## Worked example: the pressure at which BaO (rock salt) reaches a given bulk modulus

We wish to know the pressure at which the bulk modulus of BaO (rock salt) comes to 86.65 GPa, give or take 1.00 GPa. Calculations with LDA, carried out in Quantum ESPRESSO 7.5, will settle the question. It should be borne in mind that the computations are limited to 0, 1.5, 3 and 6 GPa.

Starting at 6 GPa, the result is 113.29 GPa.

The opening run, at an extreme setting, gave too high a value. That leaves settings on a single side. Next is 1.5 GPa, with a result of 93.18 GPa.

From a linear estimate, about 0.0 GPa should hit the target. The closest available setting is 0 GPa, and its result is 86.31 GPa.

The run at 0 GPa, giving 86.31 GPa, satisfies the condition, and the search ends after three runs.